Among 12 crystals that contain silver, we look for a minimum direct gap of 1.470 eV, within 0.090 eV. Calculations with RPBE in GPAW 26.7.0 test the candidates one after another. All structures come from an earlier relaxation with PBEsol.

The mean atomic mass of each candidate is already known:

```
candidate            mean atomic mass (u)
NaTaNbAgO6 (R3)                     50.07
Cs2InAgCl6 (Fm-3m)                  70.12
Ga2CuAgSe4 (I-4)                    78.34
Ag2BrCl (Amm2)                      82.77
Al5GaAg6O12 (P-31m)                 43.49
CaAgPO4 (Cmcm)                      34.70
RhAgO2 (R-3m)                       60.69
ScZr2AgO6 (I-42m)                   43.13
Na3AgH4O4 (Cm)                      20.41
AgIO4 (I-42m)                       49.79
InAgAsCl (R3m)                      83.27
Al5InAg6O12 (P-31m)                 45.37
```

We can use a trend here. Earlier results for crystals that contain silver show that the minimum direct gap is mostly smaller where the mean atomic mass is higher. This points to the next candidate.

First up: Al5GaAg6O12, with a minimum direct gap of 1.624 eV. The value is above the target. Next is Al5InAg6O12, with a higher mean atomic mass of 45.37 u. It gives 1.483 eV. The result matches 1.470 eV within the tolerance. The search among the crystals stops here.